## Screening titanium vacancies for a chosen defect formation energy

Among 10 titanium vacancies, we are looking for one with a defect formation energy of 2.696 eV, within 0.200 eV. We compute the defect formation energy for one crystal after another, using PET-MAD-S 1.6 in UPET 0.3.1.

Each candidate's outward shift of the neighbours is already known from earlier calculations, and the table collects them:

| candidate | crystal structure | defect | mean outward shift of neighbours (Å) |
|---|---|---|---|
| Ti3CN2 | I4/mmm | Ti vacancy (next to 4 C and 2 N), cell of 29 atoms | 0.026 |
| HfTi5N6 | P-3m1 | Ti vacancy (site 3 of 3), cell of 47 atoms | 0.069 |
| ZrTi3Si8 | Cm | Ti vacancy (site 1 of 2), cell of 23 atoms | -0.042 |
| TiNb2Mo4 | Fmm2 | Ti vacancy, cell of 27 atoms | -0.015 |
| TiNbC2 | P4/mmm | Ti vacancy, cell of 31 atoms | 0.045 |
| Ti5Re24 | I-43m | Ti vacancy (next to 15 Re and 1 Ti), cell of 28 atoms | -0.027 |
| TiTa2NbC4 | R3m | Ti vacancy, cell of 31 atoms | 0.042 |
| TiAl4W | Amm2 | Ti vacancy, cell of 35 atoms | -0.036 |
| TiIrO4 | Cmmm | Ti vacancy, cell of 23 atoms | 0.182 |
| Ti2CN | P4/mmm | Ti vacancy (next to 4 C and 2 N), cell of 31 atoms | 0.035 |

We can use a trend from earlier results: among titanium vacancies, the outward shift of the neighbours and the defect formation energy mostly rise together. So when the defect formation energy should be higher, we pick a candidate whose outward shift of the neighbours is larger.

We begin with the Ti vacancy in TiIrO4. The calculation gives 10.139 eV. The result exceeds the target, so a smaller outward shift of the neighbours is needed. The Ti vacancy in TiNb2Mo4 has -0.015 Å and gives 2.830 eV. So this crystal is the one we wanted, and we are done.